The density of states near the Fermi level of Ni3S2 (R32) should reach 0.655 states/eV per atom within 0.020 states/eV per atom. The thickness of a film with (0001) faces is varied to find the point. Method: r2SCAN+rVV10, program: VASP. Structures come from an earlier relaxation with PBEsol. Calculations can be done for 7, 9.3, 11.7 and 14 Å and for no other settings.

First setting 9.3 Å. The value comes out as 0.790 states/eV per atom. Above target. With one point the trend is unknown, so 11.7 Å is tried next. Result: 0.716 states/eV per atom. Not far enough yet. Going on to 14 Å gives 0.664 states/eV per atom. The target was 0.655 states/eV per atom. This result is within the tolerance. No further runs are needed.